Which of these 13 crystals of space group Amm2 has a bulk modulus of 58.9 GPa, give or take 10.0 GPa? One candidate at a time, PET-OMat-S calculations in UPET 0.3.1 answer that.

Earlier calculations give the mean nearest-neighbour distance of every candidate, listed below.

```
candidate,mean nearest-neighbour distance (Å)
Fe3NiSi2,2.3830
TaNb4C5,2.2771
AlB3N4,1.6057
Fe2NiCu4Pt,2.5275
FeCoB2,1.9685
Mg5Ag3,2.8547
Zr3TiN2,2.1906
Cd2Hg2TeSeS2,2.6474
SrZrSi2,2.6942
NiPtIr2Si4,2.4102
Nb2WCN2,2.2160
Co7Cu3,2.4731
ZrHf2Cr3N6,2.1036
```

Earlier results for crystals of space group Amm2 show that those with a larger mean nearest-neighbour distance mostly have a lower bulk modulus, which helps guide the choice.

First up is NiPtIr2Si4, which gives 200.0 GPa. With the last result too high, SrZrSi2 follows (mean nearest-neighbour distance 2.6942 Å, which is larger), and it gives 53.1 GPa. With that, the search is over, since this crystal meets the target within tolerance.